Which of 12 crystals of three elements has an effective hole mass of 0.281 mₑ, within 0.070 mₑ? We calculated the effective hole mass for one candidate at a time with LDA (VWN) in FLEUR. Relaxation of the structures had been done with PBEsol ahead of these runs. For each candidate, the band gap from earlier calculations is as follows:

```
candidate	structure	band gap (eV)
Zr3GeO8	C2/m	2.2
ScAl2N3	P3m1	2.8
CdPb3S4	R-3m	0.5
BeCd2S3	P3m1	1.4
LuTaO4	P-4m2	2.0
ScInN2	Pm	1.4
ScTaO4	P-4m2	2.5
CdPb2Cl6	P-31m	2.1
PbTiO3	cubic perovskite	1.5
LiCrS2	C2/m	0.5
GaAlP2	P3m1	1.4
Cd2HgF6	P-3m1	1.7
```

Going by earlier results for crystals of three elements, candidates with a larger band gap should mostly have a larger effective hole mass, so the choice is made on that basis.

We began with LuTaO4, which gives 1.378 mₑ. That is too high, so next is a crystal with a smaller band gap: BeCd2S3, at 1.4 eV. It gives 0.381 mₑ. The result is above the target, so we moved to CdPb3S4, whose band gap is smaller at 0.5 eV. It gives 0.282 mₑ. That identifies the crystal sought, and no further candidates are needed.